Finding the number of layers that gives MoSeS (Pnma) a chosen electron affinity

We seek the number of layers at which MoSeS (Pnma) has an electron affinity of 4.33 eV, to within 0.01 eV, and we use LDA in VASP to find it. The crystal structures used here come from an earlier relaxation with r2SCAN+D3(BJ). Our calculations admit no settings other than 1, 2, 3 and 4 layers.

A first calculation at 3 layers returns 4.36 eV.

The result lies above the target. Since a single run does not show the direction, we try 1 layer next and obtain 4.27 eV.

With the target enclosed by the runs at 1 layer and 3 layers, we choose 2 layers in between. It yields 4.32 eV.

The value falls within the tolerance, which concludes the search.